# Screening crystals of space group P-43m for a target band gap

This search covers 12 crystals of space group P-43m and targets a band gap of 4.0 eV within 0.1 eV. The band gap is calculated for each candidate in turn, with PBEsol in the unnamed plane-wave code. Earlier calculations provide the following formation energies for the candidates.

```json
[
  {"candidate": "TaCu3S4", "formation energy (eV/atom)": -0.632},
  {"candidate": "MgZn7Si4", "formation energy (eV/atom)": 0.093},
  {"candidate": "V4Fe4BiAs3", "formation energy (eV/atom)": -0.306},
  {"candidate": "Cu4SO", "formation energy (eV/atom)": -0.212},
  {"candidate": "Hg4TeS3", "formation energy (eV/atom)": -0.163},
  {"candidate": "Al3GaP4", "formation energy (eV/atom)": -0.534},
  {"candidate": "Mg3ZnSe4", "formation energy (eV/atom)": -1.065},
  {"candidate": "KLi7O4", "formation energy (eV/atom)": -1.561},
  {"candidate": "CuAg3Br4", "formation energy (eV/atom)": -0.356},
  {"candidate": "Ti4NiPt3Ge4", "formation energy (eV/atom)": -0.846},
  {"candidate": "ZnCd3Se4", "formation energy (eV/atom)": -0.585},
  {"candidate": "BeCu3O4", "formation energy (eV/atom)": -1.002}
]
```

Among crystals of space group P-43m, a higher formation energy has mostly gone with a smaller band gap in earlier results. We use this to pick candidates.

Our first calculation, for Mg3ZnSe4, yields 2.1 eV. The value is too low, and KLi7O4, having a lower formation energy of -1.561 eV/atom, is therefore examined. It gives 4.0 eV. This is the crystal we were after, which completes the search.